The pressure is varied until the density of KTaO3 (cubic perovskite) comes to 7.09 g/cm³, within 0.02 g/cm³. The runs use PBEsol in the unnamed code. The available settings are -2, -1, 0, 0.3, 1.5, 3, 5, 7.5 and 10 GPa, and no others can be run.

The first run, at 0 GPa, gives 7.03 g/cm³. The current result is too low, and pressure raises the density. The search therefore continues with 5 GPa, which gives 7.20 g/cm³. A straight line through the last two points crosses the target at about 1.76 GPa. Of the available settings, 1.5 GPa is nearest. It gives 7.08 g/cm³. That lies within the tolerance around the target of 7.09 g/cm³. The search stops here.